We look for a crystal among 12 crystals of space group Pm that contain copper with a density of 5.068 g/cm³, to within 0.200 g/cm³. Each run covers one candidate, with PBE in VASP 6.6.1.

The mean atomic mass of each candidate is already known:

```
candidate,mean atomic mass (u)
Co5Cu2Ag,66.2
CuAg5Sn2,105.0
In2CuAg3Sn2,106.8
Cu6AsPS8,46.5
Cu5AgI6,98.9
Al3In3Co2CuAu,80.4
InCuAg5Sn,104.6
CuAg11Sn4,107.8
AlCuAg4,87.0
NiCu2Ag3Sn2,93.4
Ti4Al4NiCu3,45.7
Cu2Se3S,66.0
```

Earlier results show that for crystals of space group Pm that contain copper the mean atomic mass and the density mostly rise together: a higher mean atomic mass, a higher density. The choice follows this rule. Run 1, NiCu2Ag3Sn2: 9.254 g/cm³. Since the value is too high, we pick Ti4Al4NiCu3, whose mean atomic mass is lower at 45.7 u. The result is 5.192 g/cm³. That matches the target of 5.068 g/cm³, so this crystal is the one sought. The search ends after two runs.